### The density of states near the Fermi level of crystals that contain ruthenium and the search for a prescribed value

Among 10 crystals that contain ruthenium, a crystal is sought whose density of states near the Fermi level is 0.42 states/eV per atom, to within 0.04 states/eV per atom. For this purpose the density of states near the Fermi level is calculated candidate by candidate with PBE using GPAW. From earlier calculations, the mean nearest-neighbour distance is known for each of the candidates. The table below gives these values.

```json
[
  {"candidate": "Sr2ZrRuO6", "structure": "P4/mmm", "mean nearest-neighbour distance (Å)": 2.173},
  {"candidate": "NiRuGe4", "structure": "R-3m", "mean nearest-neighbour distance (Å)": 2.503},
  {"candidate": "Al2NiRu", "structure": "Heusler", "mean nearest-neighbour distance (Å)": 2.557},
  {"candidate": "KLaRu2O6", "structure": "P4/mmm", "mean nearest-neighbour distance (Å)": 2.115},
  {"candidate": "Ru2Ge3", "structure": "P-3m1", "mean nearest-neighbour distance (Å)": 2.553},
  {"candidate": "Ta2RuRe", "structure": "Heusler", "mean nearest-neighbour distance (Å)": 2.761},
  {"candidate": "NbRuN2", "structure": "P3m1", "mean nearest-neighbour distance (Å)": 1.984},
  {"candidate": "NiRhRu", "structure": "P3m1", "mean nearest-neighbour distance (Å)": 2.593},
  {"candidate": "CuRu", "structure": "P4/mmm", "mean nearest-neighbour distance (Å)": 2.558},
  {"candidate": "TaAlCoRu", "structure": "P4mm", "mean nearest-neighbour distance (Å)": 2.619}
]
```

The selection makes use of the observation, from earlier results for crystals that contain ruthenium, that a larger mean nearest-neighbour distance is mostly accompanied by a higher density of states near the Fermi level.

The first candidate is KLaRu2O6, for which a density of states near the Fermi level of 0.70 states/eV per atom is obtained.

The value is too high. The next candidate is therefore NbRuN2, whose mean nearest-neighbour distance is smaller, at 1.984 Å, and for which 0.40 states/eV per atom is obtained.

With this, the crystal that was sought has been found.